## Finding the share of Ga replaced by Al that gives Ga4GeSb2Te (I-42m) a chosen lattice parameter a

At which share of Ga replaced by Al does the lattice parameter a of Ga4GeSb2Te (I-42m) reach 6.0292 Å, to within 0.0020 Å? We answer this with r2SCAN+D3(BJ) calculations in the unnamed code. The set of possible settings is limited to 0, 25, 50, 75 and 100 %.

The search begins with a run at 50 %, which gives 6.0388 Å.

Too high so far, and with one point the direction is unknown. The run at 100 % gives 6.0536 Å.

A straight line through the last two runs reaches the target at about 18 %. The nearest available setting is 25 %, which gives 6.0298 Å.

The result lies within the tolerance, and the search is done after three runs.